## Finding the pressure that gives OsO2 (rutile) a target shear modulus

Task: find the pressure at which the shear modulus of OsO2 (rutile) reaches 77 GPa, within 1 GPa. Each run calculates the shear modulus with PET-OMAD-S in UPET 0.3.1. Calculations can be run at 0, 2.5, 5 and 7.5 GPa and at no other settings.

The search starts at 0 GPa with a result of 83 GPa. The first run was made at an end of the range, and its value exceeds the target. This leaves settings on one side only, and 5 GPa, run next, gives 77 GPa. This is within the tolerance, so the search ends.